Our task is to find the share of Br replaced by Cl that brings the electronic permittivity of NaBr (rock salt) to 2.568, within 0.020. Each trial is a calculation with PBEsol, run in VASP. The choice is restricted. Runs are possible at 0, 25, 50, 75 and 100 %, and not at values in between.

At 50 %, the starting point, the value comes out as 2.751.

Too high. Since one run gives no direction, the next run is at 25 %, and it yields 2.845.

The last two runs define a straight line. It meets the target at about 99 %, so we take the nearest setting, 100 %. The result is 2.570.

That is close enough to 2.568, and we can stop here.